We screen 11 crystals of four elements for a volume per atom of 13.8 Å³, within 0.3 Å³, calculating one candidate after another with MACE-MPA-0 in MACE. The mean atomic mass of each candidate is already known:

```
candidate	structure	mean atomic mass (u)
LiAgGeO3	Pmm2	39
Sr2TaInO6	C2/m	57
Li2NbCuO4	P-6m2	29
InBi3Se2O4	Amm2	96
Mn3Ga2Co6Si	P-3m1	57
Ga4AsPN2	Pm	52
NdAuSO	P4/nmm	97
La3LuCl4O4	I4mm	66
SrCdSnH2	P3m1	64
Cs2GaAgCl6	P-3m1	66
Si4GeSnC2	I-4	41
```

In crystals of four elements, earlier results link a higher mean atomic mass mostly to a larger volume per atom. This trend guides which candidate comes next.

InBi3Se2O4 comes first and gives 18.5 Å³. To lower the result, La3LuCl4O4 is chosen for its lower mean atomic mass of 66 u. It gives 19.1 Å³. The result for La3LuCl4O4 moved away from the target, against the rule of thumb, so the mean atomic mass does not decide alone. The search continues. Since the value exceeds the target, Si4GeSnC2 follows, with a lower mean atomic mass (41 u) and a result of 16.1 Å³. This is too high, so a crystal with a lower mean atomic mass is next: Li2NbCuO4, at 29 u. It gives 11.8 Å³. By a straight line through the two latest results, the target lies near a mean atomic mass of 35 u. LiAgGeO3, at 39 u, is nearest and gives 13.8 Å³. With the target of 13.8 Å³ met within tolerance, this crystal ends the search. In total, five runs were made.